Screening crystals of space group P-62m by their Debye temperature

Which of 13 crystals of space group P-62m has a Debye temperature of 428.63 K, within 10.00 K? To find out, the Debye temperature is calculated for one candidate at a time with PET-MAD-S 1.6 in UPET.

The table below lists, for each candidate, the volume per atom obtained in earlier calculations.

| candidate | volume per atom (Å³) |
|---|---|
| Ga2InAg3C3 | 16.1 |
| Ca3Ag3SbP2 | 21.6 |
| TaP | 18.0 |
| HfRhSi | 15.5 |
| Hf3Ti2MoN6 | 10.5 |
| NaSrSb | 31.7 |
| TaN | 11.5 |
| TaAs | 20.1 |
| Ta3V7C6 | 10.4 |
| CaCuAs | 18.9 |
| Y3Ag3SiPb2 | 23.0 |
| Hf5SnC6 | 15.0 |
| Ga2InHg3C3 | 17.8 |

In earlier results for crystals of space group P-62m, a larger volume per atom has mostly been accompanied by a lower Debye temperature. We use this trend to decide which of the candidates to examine. The first candidate is Y3Ag3SiPb2, and its Debye temperature comes out as 261.35 K. Being below the target, the result points toward a smaller volume per atom, so we calculate HfRhSi (15.5 Å³) and find 399.37 K. If the last two results are joined by a straight line, the target falls at a volume per atom of about 13.9 Å³. The nearest candidate still available is Hf5SnC6, at 15.0 Å³, with a result of 424.73 K. With that, the search is over, since this crystal matches the target within the tolerance after three runs.